**Biaxial strain in the (001) plane as a route to a target mean nearest-neighbour distance in VPt2Si3 (Pmc2_1)**

For VPt2Si3 (Pmc2_1), we seek the biaxial strain in the (001) plane at which the mean nearest-neighbour distance comes to 2.418 Å within 0.001 Å, using PET-OMAD-S calculations in UPET. Calculations are available only at -2.4, -1.2, 0, +1.2 and +2.4 %, so the answer must be chosen from these settings.

A first calculation at 0 % yields 2.431 Å. The value so far is too high. Since stretching a crystal usually moves its atoms apart, the next run uses -1.2 %, which gives 2.424 Å. A linear estimate from the last two results puts the target at about -2.2 %, so the run is made at -2.4 %, the closest setting available, and gives 2.418 Å. This meets the target of 2.418 Å within the tolerance, and no further runs are needed.